Pressure and the band gap of ScAl2InN4 (P3m1)

The task is to locate the pressure for which the band gap of ScAl2InN4 (P3m1) equals 2.14 eV, with a tolerance of 0.01 eV. All runs use r2SCAN in the unnamed plane-wave code. Calculations are available only at 0, 3, 6 and 9 GPa, so the question can be answered only for these settings.

Starting at 0 GPa, the calculation returns 2.10 eV.

Because the opening run at the extreme end of the range already produced a value below the target, the search could move in one direction only. At 3 GPa the result was 2.14 eV. With this value inside the tolerance, no further runs are needed.